Among 9 crystals of space group P6/mmm, we look for a product of resistivity and mean free path of 9.79 ×10⁻¹⁶ Ω m², with a tolerance of 0.40 ×10⁻¹⁶ Ω m². The product of resistivity and mean free path is calculated with PBEsol in the unnamed code, one crystal after another.

From earlier calculations, the candidates have the following volumes per atom.

```
candidate  volume per atom (Å³)
MoB2                        8.6
W                          16.1
LaPd2                      21.7
LaZn5                      17.4
LuB2                       10.9
SrSi2                      22.0
AlB2                        8.5
YPt5                       17.7
SrB2                       13.5
```

For crystals of space group P6/mmm, earlier results suggest that the volume per atom and the product of resistivity and mean free path tend to rise together. That helps in choosing which candidate to try.

The first candidate is AlB2, and its product of resistivity and mean free path comes out as 9.00 ×10⁻¹⁶ Ω m².

Too low, so we pick a larger volume per atom. For MoB2, with 8.6 Å³, we get 5.11 ×10⁻¹⁶ Ω m².

The rule of thumb fails for MoB2, whose result lies further from the target. So the volume per atom is only part of the story, and we go on. We need a higher value, so we choose SrB2 with its larger volume per atom of 13.5 Å³. It gives 11.60 ×10⁻¹⁶ Ω m².

Linear estimation from the last two results points to a volume per atom of about 12.1 Å³. Next is LuB2, closest at 10.9 Å³, giving 10.00 ×10⁻¹⁶ Ω m².

So this is the crystal that matches the target of 9.79 ×10⁻¹⁶ Ω m², and the search ends.